This section asks which of 12 crystals of space group P3m1 reaches a density of states near the Fermi level of 0.867 states/eV per atom, to within 0.020 states/eV per atom. Candidates are calculated one by one with rVV10 in VASP 6.6.1. Earlier calculations give the volume per atom of every candidate. These values are collected in the table below.

| candidate | volume per atom (Å³) |
|---|---|
| In3Co2Au3 | 21.59 |
| Ti2VSe2S4 | 20.01 |
| NbSnTe4 | 31.37 |
| TaReTeSe3 | 23.28 |
| NbSnTeSe3 | 25.93 |
| ZrHfNb2N4 | 11.70 |
| Mg2FeBr5Cl | 25.52 |
| TaMoTeSe3 | 23.49 |
| TaWSe3S | 21.41 |
| TaNbSi | 18.14 |
| MoSnSe3S | 23.21 |
| ZrNb2WN4 | 11.31 |

The choice of candidates rests on earlier results for crystals of space group P3m1. In these, the density of states near the Fermi level is mostly higher where the volume per atom is larger.

The first candidate is Mg2FeBr5Cl. Its density of states near the Fermi level comes out as 0.356 states/eV per atom. A result that is too low calls for a larger volume per atom. The candidate NbSnTe4 has 31.37 Å³. It yields 0.871 states/eV per atom. This crystal is therefore the one that was sought.